## Screening crystals that contain gallium by band gap

The task was to find, among 11 crystals that contain gallium, one whose band gap was 1.13 eV within 0.20 eV. Candidates were calculated one at a time with r2SCAN in VASP 6.6.1. All structures had first been relaxed with PBEsol.

Below is the mean atomic mass of each candidate, which was known before the search.

| candidate | mean atomic mass (u) |
|---|---|
| Y5GaN6 (P-6m2) | 49.9 |
| AlGaCo2 (P4/mmm) | 53.6 |
| Ga2InAs3 (P3m1) | 79.8 |
| Al2GaBN4 (Pm) | 23.8 |
| BaGaAg2 (R-3m) | 105.7 |
| GaTlTe2 (R-3m) | 132.3 |
| Ga3SbP2 (Imm2) | 65.5 |
| Al2GaN3 (Cm) | 27.6 |
| AlGaInAs3 (Cc) | 72.7 |
| VGaGe2 (R3m) | 66.5 |
| V3Ga (Pm-3n) | 55.6 |

For crystals that contain gallium, a higher mean atomic mass had mostly come with a smaller band gap in earlier results, so the search followed that trend.

The band gap of GaTlTe2, the first candidate, was 0.00 eV.

The result was below the target, so BaGaAg2 came next, at a lower mean atomic mass of 105.7 u. It gave 0.00 eV.

This was too low, so the next candidate had a lower mean atomic mass: AlGaInAs3, at 72.7 u. It gave 1.12 eV.

This was the crystal the search had been looking for, found after three runs.